Calculations with PBEsol in GPAW were run to find the share of Te replaced by Se that brought the density of states near the Fermi level of PdTe2 (CdI2 type) to 0.392 states/eV per atom within 0.005 states/eV per atom. Runs were possible only at 0, 37.5, 50, 87.5 and 100 %.

At 0 %, the initial run yielded 0.481 states/eV per atom. The search started from an end setting, where the value was found to be too high. This left settings on one side only. 37.5 % followed and yielded 0.453 states/eV per atom. The step had not gone far enough. Going on to 87.5 % gave 0.412 states/eV per atom. The result moved toward the target without reaching it. The search continued to 100 %, which gave 0.390 states/eV per atom. The result met the target of 0.392 states/eV per atom within the tolerance, so no further runs were made.